Among 14 crystals that contain oxygen, we look for one with a band gap of 5.1 eV, within 0.1 eV. The band gap is calculated for one candidate at a time with HSE06 in VASP 6.6.1.

Here is the formation energy for each candidate, as found in earlier calculations.

```
candidate                  formation energy (eV/atom)
SnO2 (fluorite)                                 −1.43
KTaO2 (P6_3/mmc)                                −2.15
Ba2TaAlO6 (Fm-3m)                               −3.15
Ba4ZrHfTi2O12 (I4/mmm)                          −3.38
Ag4WMoO8 (F-43m)                                −1.24
SiPbO3 (cubic perovskite)                       −1.83
ScHfTaO6 (P4_2nm)                               −3.48
LaNbO4 (C2/c)                                   −3.34
BaCu2O2 (I4_1/amd)                              −1.46
Ba2ZrO4 (I4/mmm)                                −3.25
Ba2AlRuO6 (Fm-3m)                               −2.38
ZnSiO3 (R-3)                                    −2.30
SiSnPb2O8 (Immm)                                −1.40
LaAlCu2O4 (C2/m)                                −2.14
```

For crystals that contain oxygen, earlier results suggest a useful rule: where the formation energy is higher, the band gap is mostly smaller. This helps decide which candidate to try.

First in line is SiPbO3, with a result of 2.8 eV. Since the value falls short, the search moves to Ba2ZrO4, whose formation energy of −3.25 eV/atom is lower. It gives 4.6 eV. This is too low, so the next candidate should have a lower formation energy: ScHfTaO6, with −3.48 eV/atom. It gives 5.1 eV. The target of 5.1 eV has now been reached closely enough, and this crystal ends the search after three runs.